Tuning the band gap of WS2 (P6_3/mmc) through the biaxial strain in the (0001) plane

To find the biaxial strain in the (0001) plane at which WS2 (P6_3/mmc) attains a band gap of 1.756 eV, within 0.010 eV, we performed a series of GFN1-xTB calculations with tblite. Since runs are possible only at -0.5, 0, +0.5 and +1 %, the answer is restricted to these values.

An initial calculation at 0 % yields 1.845 eV. Being too high, this result called for a second run to establish the direction of change. At −0.5 %, we obtain 1.847 eV. As the last step went in the wrong direction, we turned to the other side and calculated at +1 %, which gives 1.636 eV.

The target therefore lies between the results at 0 % and +1 %, so the next calculation was made at +0.5 %, between the two. It gives 1.759 eV. This value lies within the tolerance, so the search was complete after four runs. If one interpolates between the runs, the target of exactly 1.756 eV is reached near +0.512 %.